Using PET-OMat-S+D3(BJ) in UPET, we look for a crystal with a maximum zone-centre phonon frequency without LO shift of 412.2 cm⁻¹, within 20.0 cm⁻¹, among 10 crystals of space group R-3m. The candidates are calculated one by one. Earlier calculations give the volume per atom of each candidate, listed in the table below.

| candidate | volume per atom (Å³) |
|---|---|
| MgSc2Se4 | 26.637 |
| MgGeN2 | 9.415 |
| Bi2Se3 | 28.350 |
| Sc3In2N5 | 11.815 |
| MgPbN2 | 12.406 |
| MgSnN2 | 11.197 |
| InAgO2 | 14.990 |
| Cs2BrCl | 45.190 |
| Mg2PI | 22.685 |
| KLaO2 | 18.392 |

To choose the next candidate, we use a trend seen in earlier results for crystals of space group R-3m: those with a larger volume per atom mostly have a lower maximum zone-centre phonon frequency without LO shift. For Cs2BrCl, our first candidate, the calculation gives 113.2 cm⁻¹. We need a higher result, which points to a smaller volume per atom. Bi2Se3, with 28.350 Å³, gives 177.5 cm⁻¹. Since we are below the target, we move to a smaller volume per atom and try InAgO2, with a volume per atom of 14.990 Å³. This gives 583.2 cm⁻¹. From a linear estimate based on the last two runs, the target should lie at a volume per atom near 20.621 Å³. The closest candidate left is Mg2PI, with 22.685 Å³. Its result is 311.8 cm⁻¹. Drawing a straight line through the last two points, we expect the target at a volume per atom of about 19.838 Å³. We pick KLaO2, whose volume per atom of 18.392 Å³ is nearest, and get 413.4 cm⁻¹. That is close enough to the target of 412.2 cm⁻¹, so the search ends with this crystal after five runs.